Calculations with PBEsol in VASP 6.6.1 are used to establish the pressure that gives HfNbNi2 (P4/mmm) a lattice parameter c of 6.2385 Å, to within 0.0040 Å. Calculations are available only at the settings 0, 3, 6 and 9 GPa.

The first run, at 0 GPa, gives 6.2978 Å. A value that is too high has been obtained up to this point. Given that pressure usually shortens the lattice parameters, the next run is made at 6 GPa. The result is 6.2363 Å. The result agrees with the target, 6.2385 Å, to within the tolerance. The search is therefore stopped. The exact target, 6.2385 Å, corresponds to about 5.79 GPa when the runs are interpolated.